**Search over pressure for a target Fermi velocity in TaNbCN (P3m1)**

For TaNbCN (P3m1), we vary the pressure until the Fermi velocity matches 4.671 ×10⁵ m/s within 0.007 ×10⁵ m/s. All runs use PBEsol in GPAW 26.7.0. The available settings are limited to 0, 2.5, 5 and 7.5 GPa.

We start at 7.5 GPa and obtain 4.729 ×10⁵ m/s. Since the first run starts from the edge of the range and gives too high a value, the search can only move one way. The run with 5 GPa follows and gives 4.694 ×10⁵ m/s. A linear estimate from the last two runs places the target near 3.4 GPa. We run the closest available setting, 2.5 GPa, and obtain 4.658 ×10⁵ m/s. None of the available settings gives a result within the tolerance. The results for the neighbours 2.5 GPa and 5 GPa enclose the target of 4.671 ×10⁵ m/s, and 2.5 GPa lies nearest with 4.658 ×10⁵ m/s. Interpolating linearly between them gives roughly 3.4 GPa for the target.

The next table records the complete sequence of runs described in this section, in the order in which we made them.

| pressure (GPa) | mean Fermi velocity (×10⁵ m/s) |
|---|---|
| 7.5 | 4.729 |
| 5 | 4.694 |
| 2.5 | 4.658 |